Among 8 crystals with the Heusler structure, I searched for one with a density of states near the Fermi level of 3.4 states/eV per atom, to within 0.1 states/eV per atom, calculating candidates one by one with PBE in PySCF 2.15.1. The geometries come from an earlier relaxation with PBEsol. I already have the mean atomic mass for all candidates, as follows.

```
candidate  mean atomic mass (u)
Al2CoAg                      55
TaNbSi2                      83
TmInAu2                     169
Al2CoCu                      44
TaNbMo2                     116
TaFe2W                      119
Al2CoAu                      77
TmInAg2                     125
```

For crystals with the Heusler structure, earlier results suggest that the density of states near the Fermi level is mostly higher when the mean atomic mass is higher. I pick the next candidate with this in mind.

My first calculation is for TaFe2W. The result is 0.8 states/eV per atom. The value falls short, so the next candidate is TmInAu2, with the higher mean atomic mass of 169 u. I get 3.4 states/eV per atom. The result is close enough to 3.4 states/eV per atom, which makes this the crystal I was after.